A screen of crystals of three elements for a target band gap

Our target is a band gap of 5.30 eV, within 0.20 eV, among 10 crystals of three elements. Candidates are calculated one at a time with revPBE+D3(BJ) in Quantum ESPRESSO 7.5. The crystal structures had been relaxed with PBE before these calculations. For guidance we list the known mean atomic mass of each candidate:

```
candidate  structure  mean atomic mass (u)
Ga3Sb2As        P3m1                    88
Ca3MgF8         Cmmm                    25
AlGa5Sb6          Cm                    92
GaAlN2         P-4m2                    31
CsSrCl3           P1                    65
MgIn2O4       spinel                    45
Si2N2O        Cmc2_1                    20
SiGeO4          P6_3                    27
Ga3As2P        I-4m2                    65
Zn2SeS          P3m1                    60
```

We are guided by earlier results for crystals of three elements, in which a higher mean atomic mass mostly came with a smaller band gap.

We begin with SiGeO4, whose band gap comes out at 4.37 eV. To bring the result up, we pick a crystal with a lower mean atomic mass, namely Si2N2O (20 u), and obtain 5.11 eV. This is close enough to 5.30 eV to satisfy the tolerance, and we take this crystal as the result.